**The shear strain ε_xz at which SiC (P6_3mc) reaches a target shortest interatomic distance**

Which shear strain ε_xz gives SiC (P6_3mc) a shortest interatomic distance of 1.881 Å, within 0.001 Å? We address this with PBEsol calculations in the unnamed code. Calculations are available only at 0, +0.4, +0.8, +1.2, +1.6 and +2 %.

We start at +1.2 %. This gives 1.877 Å. This is below the target. We probe a second setting, +0.4 %, to find the trend. The result is 1.881 Å. The target, 1.881 Å, is thus met within the tolerance. In total the search took two runs.